Which of 12 films with (010) faces that contain oxygen has an electron affinity of 5.3 eV, within 0.2 eV? We calculate the electron affinity for one candidate at a time, with LDA in VASP. The structures used here come from an earlier relaxation with PBEsol.

Earlier calculations give the band gap of each candidate. The table below lists them.

| candidate | crystal structure | film | band gap (eV) |
|---|---|---|---|
| Ti2GeSnO8(010) | Immm | 9.8 Å | 1.0 |
| SiGeO4(010) | Cmmm | 15.3 Å | 2.3 |
| ScAlCu2O4(010) | C2/m | 7.6 Å | 2.0 |
| LaTaO4(010) | C2/c | 17.1 Å | 3.7 |
| GeSnO4(010) | Cmmm | 6.6 Å | 1.3 |
| YTaO4(010) | P2/c | 16.3 Å | 4.0 |
| Cd2SnO4(010) | Pbam | 14.9 Å | 0.5 |
| Ta2O5(010) | Cmmm | 13.0 Å | 0.8 |
| TiO2(010) | Pbca | 9.2 Å | 2.5 |
| Na2SO4(010) | Fddd | 12.2 Å | 4.3 |
| TaVO5(010) | P2_1/m | 3.7 Å | 1.8 |
| PbSO3(010) | P2_1/m | 10.6 Å | 3.0 |

We choose the next candidate with a rule from earlier results. For films with (010) faces that contain oxygen, the electron affinity is mostly smaller when the band gap is larger. First we calculate Na2SO4(010). Its electron affinity is 2.5 eV. The result is too low. A crystal with a smaller band gap should help. We choose ScAlCu2O4(010), at 2.0 eV, and get 2.7 eV. The value is below the target. Next comes Cd2SnO4(010), whose band gap is smaller at 0.5 eV. The result is 5.7 eV. A linear estimate through the two most recent results gives a band gap of about 0.7 eV. Of the candidates still available, Ta2O5(010) lies nearest at 0.8 eV, and its result is 5.1 eV. This crystal meets the target of 5.3 eV. The search ends after four runs.